### Choosing the share of Ge replaced by Sn for a wanted volume per atom of Ge (diamond)

The volume per atom of Ge (diamond) should come to 25.6 Å³, within 0.9 Å³. Runs with PET-OMAD-S in UPET search for the share of Ge replaced by Sn that gives it. Settings are limited to 0, 37.5, 50, 87.5 and 100 %.

Starting at 0 % gives 22.8 Å³.

The opening run took the outermost setting and fell short of the target. This leaves a single direction open. Moving to 37.5 % gives 27.1 Å³. The results for 0 % and 37.5 % lie on either side of the target 25.6 Å³, but neither is within tolerance. The closest is 37.5 % at 27.1 Å³. A straight line between the two results reaches the target at about 24 %.